We calculate the Debye temperature of 13 crystals that contain aluminium one after the other with PET-OMat-S in UPET 0.3.1, until a value lies within 10.00 K of 417.07 K.

The mean atomic mass of each candidate is already known and listed below.

| candidate | structure | mean atomic mass (u) |
|---|---|---|
| Al2CoRu | P4/mmm | 53 |
| AlIn6As2P5 | R3m | 73 |
| Al5B2N7 | R3m | 18 |
| Al3Sb2As | Cm | 67 |
| AlCu2Pt | R-3m | 87 |
| AlGa2InSb3As | Cm | 90 |
| Al4Ga4AsN7 | Cm | 35 |
| AlGa2As2N | Cm | 55 |
| TiTaAl2Co4 | P4/mmm | 65 |
| ZrHfAlN3 | P3m1 | 56 |
| Al3Ga3As2N4 | Pmm2 | 41 |
| AlGa4Co5 | P4/mmm | 60 |
| AlGaBP3 | P3m1 | 33 |

Within crystals that contain aluminium, earlier results link a higher mean atomic mass to a lower Debye temperature in most cases. Candidates are chosen with this in mind. The search begins with Al4Ga4AsN7, which gives 613.24 K. Above target, so the search moves to AlGa4Co5, with a higher mean atomic mass (60 u), and obtains 410.53 K. This crystal fits the requirement within the tolerance, which completes the search after two runs.